### Search over pressure for a specified linear thermal expansion coefficient at 300 K of NaI (rock salt)

This memo sets out a search for the pressure giving NaI (rock salt) a linear thermal expansion coefficient at 300 K of 38.85 ×10⁻⁶/K within 1.00 ×10⁻⁶/K, using PBEsol calculations in VASP. Runs are limited to 0, 0.5, 1, 1.5 and 2 GPa, and no intermediate settings are available.

The first run, at 0 GPa, gives 41.02 ×10⁻⁶/K.

Because the first setting was at the edge of the range and its value was too high, the remaining settings all lie in one direction. 1 GPa follows and returns 31.77 ×10⁻⁶/K.

With the target bracketed by 0 GPa and 1 GPa, the next run was made at 0.5 GPa: 35.48 ×10⁻⁶/K.

Neither 0 GPa nor 0.5 GPa gives a result within tolerance, although the target of 38.85 ×10⁻⁶/K lies between them and no setting sits between the two. The closer of the pair is 0 GPa, with 41.02 ×10⁻⁶/K. Interpolating linearly gives an estimate of about 0.20 GPa.